## Search for the biaxial strain in its plane that gives SiSnSe2S2 (single layer) the wanted mean nearest-neighbour distance

Using VASP with PBEsol, a series of runs for SiSnSe2S2 (single layer) was made to locate the biaxial strain in its plane that gives a mean nearest-neighbour distance of 2.4392 Å to within 0.0020 Å. At -1.2, 0, +1.2 and +2.4 %, and at no other setting, runs could be performed.

The search begins at 0 %, where the result is 2.4276 Å. So far the result is too low, and stretching a crystal usually moves its atoms apart. The search therefore moves to +1.2 %, where the value is 2.4381 Å. This lies within the tolerance, so the search ends here.